The task: find, among 11 crystals of two elements, a crystal whose transverse speed of sound equals 4.4 km/s to within 0.1 km/s. PET-MAD-S 1.6 calculations in UPET handle one candidate at a time.

For each candidate, the table gives the mean nearest-neighbour distance known from earlier calculations.

\begin{tabular}{lr}
\hline
candidate & mean nearest-neighbour distance (Å) \\
\hline
NbMo2 (Fmmm) & 2.7117 \\
IrSi (P2\_13) & 2.4357 \\
Ta4Al3 (P6/mmm) & 2.6358 \\
NbC (NiAs type) & 2.2569 \\
ZnTe (wurtzite) & 2.6458 \\
NbS (NiAs type) & 2.5298 \\
Ag2Pt3 (C2/m) & 2.7573 \\
Cu3Ag (Cu3Au type) & 2.6380 \\
Al2Pt (antifluorite) & 2.5609 \\
SrPd2 (cubic Laves) & 2.9377 \\
WGe2 (I4/mmm) & 2.6750 \\
\hline
\end{tabular}

Earlier results for crystals of two elements show that those with a larger mean nearest-neighbour distance mostly have a lower transverse speed of sound. We use this to guide the choice. A first calculation for IrSi yields 2.4 km/s. The result falls short of the target. Next comes NbC, whose mean nearest-neighbour distance is smaller at 2.2569 Å, and it yields 4.4 km/s. The search ends with NbC, which gives 4.4 km/s and meets the target of 4.4 km/s.